### Finding a match for a given maximum gap near the Fermi level in antimony-doped crystals

Task: find which of 13 antimony-doped crystals has a maximum gap near the Fermi level of 0.64 eV, within 0.08 eV. The maximum gap near the Fermi level is calculated for one candidate at a time, with PBE in VASP 6.6.1.

Earlier runs already give the distance to the site's neighbours for all candidates. See the table.

```
candidate  crystal structure                             defect  mean distance to neighbours (Å)
MgPbSeS                  R3m         Sb-doped, cell of 28 atoms                            2.916
MgZnSn2O6                 R3         Sb-doped, cell of 40 atoms                            2.067
HfZn2SnO6                 R3         Sb-doped, cell of 40 atoms                            2.134
ZnSnO3                   R-3         Sb-doped, cell of 40 atoms                            2.053
ZrTiO4                 I-4m2         Sb-doped, cell of 30 atoms                            2.105
Ga3InP4                  R3m         Sb-doped, cell of 32 atoms                            2.589
Mg2SiGeO6                 R3         Sb-doped, cell of 40 atoms                            2.116
Sr2TiSnO6               I4/m         Sb-doped, cell of 40 atoms                            2.098
SiO2                  P3_221         Sb-doped, cell of 27 atoms                            1.990
ZrSn2S6                    –  Sb-doped, sheet, cell of 27 atoms                            2.613
Al2In3P5                 R3m         Sb-doped, cell of 30 atoms                            2.706
ZnSiO3                   R32         Sb-doped, cell of 40 atoms                            2.120
SiGe             zinc blende         Sb-doped, cell of 32 atoms                            2.605
```

The choice follows a trend seen in earlier results. For antimony-doped crystals, those with a larger distance to the site's neighbours mostly have a smaller maximum gap near the Fermi level. First candidate: Sb-doped MgZnSn2O6. Its maximum gap near the Fermi level is 1.59 eV. Above target. Next candidate: Sb-doped Ga3InP4, whose distance to the site's neighbours is larger at 2.589 Å. Result: 0.63 eV. This is the crystal that was looked for. The search ends after two runs.